# Finding the biaxial strain in the (001) plane that gives Ni2Cu3Ag (Pm) a chosen mean nearest-neighbour distance

The task here is to find the biaxial strain in the (001) plane that brings the mean nearest-neighbour distance of Ni2Cu3Ag (Pm) to 2.4912 Å, with a tolerance of 0.0004 Å. The answer comes from calculations with PBEsol using GPAW. Calculations are available only at the following settings: -1.2, 0, +1.2 and +2.4 %.

We start at +1.2 % and obtain 2.4945 Å. The value so far is too high. Since stretching a crystal usually moves its atoms apart, the next setting should lie on the side this indicates, so we try 0 %. It gives 2.4910 Å. This lies close enough to the target, and we stop here.